We search for the strain along [001] under uniaxial stress that brings the minimum optical phonon frequency of TiAl2 (Cmmm) to 193.84 cm⁻¹ ± 0.90 cm⁻¹, using PET-OMat-S in UPET. No settings other than 0, +0.75, +1.5 and +2.25 % can be run.

The search begins at 0 %, with a result of 212.91 cm⁻¹. Since the first run, at the extreme setting, came out too high, the search can only move in one direction. +0.75 % comes next and gives 207.11 cm⁻¹. A straight line through the last two runs reaches the target at about +2.47 %. The nearest available setting is +2.25 %, which gives 193.93 cm⁻¹. This meets the target within the tolerance, which ends the search.